## PbTiO3 (I4/m): finding the biaxial strain in the (001) plane that gives a target band gap

The question addressed by these PBEsol calculations in GPAW is at which biaxial strain in the (001) plane the band gap of PbTiO3 (I4/m) equals 2.214 eV, within a tolerance of 0.007 eV. Only the settings 0, +0.75, +1.5 and +2.25 % were available for the runs.

The search begins at 0 %, with a result of 2.118 eV. The opening run sat at one end of the available settings, and the value it produced was too low. The remaining candidates all lie on one side, so +0.75 % comes next. Its result is 2.156 eV. The last step brought the value closer but not far enough, so +1.5 % is tried next, with a result of 2.193 eV. A straight line through the last two runs reaches the target at about +1.93 %. The nearest available setting is +2.25 %, which gives 2.230 eV. Both neighbouring settings, +1.5 % and +2.25 %, miss the tolerance, although the target of 2.214 eV lies between their results. The search therefore reports +2.25 % as the closest, with 2.230 eV. Interpolating linearly between the two results gives an estimate of about +1.93 %.

The following table gathers every run from the preceding description, in chronological order.

```
strain (%),band gap (eV)
0,2.118
0.75,2.156
1.5,2.193
2.25,2.230
```